### Finding the biaxial strain in the (0001) plane at which Sc3Al2N5 (R-3m) reaches a target minimum direct gap

The question is at which biaxial strain in the (0001) plane the minimum direct gap of Sc3Al2N5 (R-3m) reaches 1.34 eV, within 0.01 eV. We answer it with PBEsol calculations in Quantum ESPRESSO 7.5. The settings we can actually compute are -1.2, 0, +1.2 and +2.4 %, and no others.

We start at 0 % and get 1.45 eV.

That is too high. One run does not tell us which way to go, so we try +2.4 % next and get 1.64 eV.

A linear estimate through the last two runs points to about -1.4 %. We run the nearest setting, -1.2 %, and obtain 1.35 eV.

This is close enough to 1.34 eV, within the tolerance. The search ends after three runs.